For Hf2Se3S (P3m1), which biaxial strain in the (0001) plane brings the strain normal to the plane to -0.4 %? We accept a result within 0.1 %. Calculations are done with MACE-MPA-0+D3(BJ), using MACE. The available settings are -2, -1, +1 and +2 %. No other values can be run.

We start at +2 %. The result is -0.6 %. We try +1 % next, because the value is too low and a crystal that is stretched in a plane usually gets thinner across it. The run gives -0.3 %. The tolerance is met, and no further run is needed.